This search uses PBEsol in VASP to find the biaxial strain in its plane at which WSeS (single layer) reaches a maximum zone-centre phonon frequency without LO shift of 428 cm⁻¹ within 1 cm⁻¹. Only a fixed set of settings is available for the runs, namely -2.4, -1.2, 0, +1.2 and +2.4 %.

Our first calculation is at 0 %. The result is 419 cm⁻¹. That is lower than we want. One run alone does not show which way the setting should change, so a second run follows at -2.4 %, giving 428 cm⁻¹. This meets the target within the tolerance, and the search stops here. All together, two runs were made.